# Finding the biaxial strain in the (0001) plane at which Sc12MnCoTe4 (P-62m) reaches a target density

We sought the biaxial strain in the (0001) plane at which the density of Sc12MnCoTe4 (P-62m) reaches 4.983 g/cm³, within 0.007 g/cm³, using PBEsol calculations in VASP. Runs can be carried out only at 0, +0.75, +1.5 and +2.25 %, with no intermediate settings.

Starting at 0 %, we obtain 5.126 g/cm³.

With the current value too high, the choice of the next setting follows from the fact that stretching a crystal usually lowers its density. Accordingly, +1.5 % is calculated next and yields 5.034 g/cm³.

From a straight line through the last two points, the target should lie at roughly +2.33 %. The run at +2.25 %, the nearest setting available, yields 4.986 g/cm³.

The result lies close enough to 4.983 g/cm³ to fall within the tolerance, and no further runs are needed.

A full record of these runs, arranged in the order in which they were performed, is given in the table that follows.

| strain (%) | density (g/cm³) |
|---|---|
| 0 | 5.126 |
| 1.5 | 5.034 |
| 2.25 | 4.986 |